# Finding the biaxial strain in the (001) plane at which SnO (P4/nmm) reaches the wanted volume per atom

The task is to find the biaxial strain in the (001) plane at which SnO (P4/nmm) has a volume per atom of 17.76 Å³, within 0.06 Å³. I use PBE+D3(BJ) calculations in VASP 6.6.1 for it. I can run the calculations at -2.4, -1.2, 0, +1.2 and +2.4 % and at no other settings.

The first run, at 0 %, gives 17.48 Å³.
The value so far is too low. Since stretching a crystal usually gives it more volume, I move to +1.2 %, which gives 17.76 Å³.
So +1.2 % does it, with 17.76 Å³, after two runs.